Setting the strain normal to the plane of BaSr3F8 (R-3m) by biaxial strain in the (0001) plane

This memo records a search for the biaxial strain in the (0001) plane at which BaSr3F8 (R-3m) has a strain normal to the plane of −0.84 %, within 0.09 %, using PET-MAD-S 1.6+D3(BJ) in UPET. Runs are available only at the following settings: -1, -0.5, +0.5 and +1 %.

A first calculation at −1 % returns 0.94 %. A crystal that is stretched in a plane usually gets thinner across it. With the value too high, this points to −0.5 % as the next setting. Result: 0.47 %. Drawing a straight line through the last two points puts the target near +0.89 %. The run at +1 %, the closest available setting, gives −0.82 %. The target of −0.84 % is met within tolerance, and the search stops here.